At which pressure does the lattice parameter a of Ti2AlCu (Pmmm) come to 2.7872 Å, within 0.0050 Å? Calculations with PET-MAD-S 1.6 in UPET 0.3.1 answer the question. A run is possible at 0, 4, 8, 12 and 16 GPa, and at no setting in between or beyond.

Starting at 0 GPa, the calculation gives 2.8202 Å. The current value is too high, and pressure usually shortens the lattice parameters. The search therefore continues with 4 GPa, where it finds 2.7870 Å. The result is close enough to the target, and no further run is needed. By interpolation, the value would be exactly 2.7872 Å at about 3.98 GPa.